Calculations with WC in SIESTA determine the minimum direct gap of 11 crystals of space group C2/m, one at a time, until one comes to 1.140 eV, within 0.060 eV. Geometries were taken from a prior relaxation with r2SCAN. The table lists the known mean atomic mass of every candidate.

| candidate | mean atomic mass (u) |
|---|---|
| YAlN2 | 36.0 |
| YGaN2 | 46.7 |
| YScInN3 | 48.5 |
| Cd2Pb3Se5 | 124.1 |
| Zr3HfSe8 | 90.3 |
| ScInN2 | 46.9 |
| ScGaN2 | 35.7 |
| Mg4ZnO5 | 24.3 |
| Hf3SnO8 | 65.2 |
| ScAlN2 | 25.0 |
| YInN2 | 57.9 |

Earlier results for crystals of space group C2/m show that those with a higher mean atomic mass mostly have a smaller minimum direct gap. This trend guided the choice of candidates.

A first calculation for YInN2 yields 1.288 eV. This is too high, so a crystal with a higher mean atomic mass is next: Hf3SnO8, at 65.2 u. It gives 2.550 eV. Against expectation, Hf3SnO8 gives a value further from the target. The mean atomic mass is not the whole story, and further candidates follow. With the value too high, the next candidate is Cd2Pb3Se5, with a higher mean atomic mass (124.1 u). It yields 1.156 eV. The search ends with this crystal, which meets the target of 1.140 eV after three runs.